Here is how I looked for the pressure that brings the density of CuAuO4 (Amm2) to 8.096 g/cm³, within 0.020 g/cm³. All runs used PBE+D3(BJ) in GPAW 26.7.0. Only 0, 1, 2 and 4 GPa are available as settings for these runs.

At 0 GPa, the first result was 7.961 g/cm³. With the current value too low, and given that pressure raises the density, the sensible next step was 2 GPa. It produced 8.206 g/cm³.

The last two runs, joined by a straight line, point to roughly 1.1 GPa. I used 1 GPa, the closest available, and it gave 8.093 g/cm³. With that, the target of 8.096 g/cm³ is met within the tolerance, and the search is done.

I have put every run mentioned above into the table below, listed in the order they were carried out.

\begin{tabular}{lr}
\hline
pressure (GPa) & density (g/cm³) \\
\hline
0 & 7.961 \\
2 & 8.206 \\
1 & 8.093 \\
\hline
\end{tabular}